Volume per atom as a selection criterion for crystals of space group R-3m

The task is to find, among 15 crystals of space group R-3m, one with a volume per atom of 16.51 Å³ ± 0.70 Å³. The candidates are calculated one after another with PBEsol in VASP 6.6.1. Known mean atomic masses of the candidates:

| candidate | mean atomic mass (u) |
|---|---|
| LiCoO2 | 24.5 |
| Mn2PF | 40.0 |
| MgNi4O8 | 29.8 |
| SrCdI2F2 | 82.0 |
| SrPbF4 | 61.8 |
| AlGa | 48.4 |
| Nb2NO | 54.0 |
| Al4Ni2Rh | 46.9 |
| AuIrS2 | 113.3 |
| Rb4PdPt | 107.2 |
| InAuO2 | 85.9 |
| Li3AgCl4 | 33.8 |
| SrMnF6 | 32.1 |
| ScZrN2 | 41.0 |
| Ta2Al3Cu | 84.4 |

Among crystals of space group R-3m, earlier results show a common trend: the higher the mean atomic mass, the larger the volume per atom, in most cases. This trend directs the search.

For SrCdI2F2, chosen first, the result is 26.52 Å³. Since the value exceeds the target, we turn to a crystal with a lower mean atomic mass, AlGa (48.4 u). Its result is 16.75 Å³. With a result this close to 16.51 Å³, this crystal is the one looked for, and the search is complete.